### Finding the strain along [1-100] under uniaxial stress that sets the volume per atom of AuSn (NiAs type)

For AuSn (NiAs type), the strain along [1-100] under uniaxial stress is adjusted until the volume per atom comes to 23.07 Å³, within 0.01 Å³. The volume per atom is calculated with r2SCAN in the unnamed plane-wave code. Runs are available only at 0, +1, +2 and +3 %.

Run one is at 0 % and gives 22.96 Å³. So far the result is too low. Because stretching a crystal usually gives it more volume, the search moved to +1 %. That run gave 23.02 Å³. A straight line through the last two runs reaches the target at about +1.8 %. The nearest available setting is +2 %. It gives 23.07 Å³. This value lies close enough to the target of 23.07 Å³. The search is complete.